Density of InAu3O2 (Pmma) as a function of share of Au replaced by Ag

At which share of Au replaced by Ag does the density of InAu3O2 (Pmma) reach 9.524 g/cm³, within 0.200 g/cm³? Calculations with PBE in VASP answer this. Runs are available only at 0, 16.7, 66.7, 83.3 and 100 %.

At 100 %, the first result is 6.516 g/cm³. The starting setting lay at the limit of the range, and its value was below the target. All remaining candidates lay on one side of it. 83.3 % was tried next and gave 7.111 g/cm³.

By a straight line through the two latest values, the target lies at about 16 %. At 16.7 %, the nearest setting, the result is 9.560 g/cm³. The value is close enough to the target, so no further run is needed. The search took three runs.

The runs described above are collected below in chronological order.

| share replaced (%) | density (g/cm³) |
|---|---|
| 100 | 6.516 |
| 83.3 | 7.111 |
| 16.7 | 9.560 |